# Searching crystals that contain platinum for a target density

This page records a search among 13 crystals that contain platinum for a density of 12.51 g/cm³, with a tolerance of 0.50 g/cm³. Each candidate is calculated in turn with r2SCAN+SOC in the unnamed plane-wave code.

For every candidate, the mean atomic mass is known in advance and is listed below.

```
candidate,structure,mean atomic mass (u)
Mg2Pt,I4/mcm,81.23
TaAg2Pt2,Cm,157.37
Rb2PtCl6,Fm-3m,64.30
TiAu7Pt,Imm2,180.19
AgPt,Pmmn,151.48
Al7Pt,Fm-3m,47.99
Ta2Al3Pt,R-3m,106.32
AlPt3,I4/mcm,153.06
Au3Pt,I4/mmm,196.50
NbPt,NiAs type,143.99
Pt3Sn,Cu3Au type,175.99
PtPbTeSe,P4/mmm,152.21
AlPt,P2_13,111.03
```

Previous results for crystals that contain platinum point to a trend: a higher mean atomic mass mostly comes with a higher density. The search follows this trend.

Starting with AlPt3, the result is 17.27 g/cm³. Since the value is too high, a crystal with a lower mean atomic mass comes next. That is AlPt, at 111.03 u, and it yields 12.74 g/cm³. This crystal is the one sought, which ends the search after two runs.